This search looks for the biaxial strain in the (0001) plane that brings the density of states near the Fermi level of ZrW3Se4S4 (P-6m2) to 0.204 states/eV per atom within 0.005 states/eV per atom. All runs use PBE+D3(BJ) in VASP. The available settings were limited to -2.4, -1.2, 0, +1.2 and +2.4 %.

The search begins at +2.4 %, with a result of 0.182 states/eV per atom.

A value below the target came from the very first run, which used an extreme setting. Only the settings on the opposite side are left, and +1.2 % is tried next, giving 0.204 states/eV per atom. This is within the tolerance, and the search ends after two runs.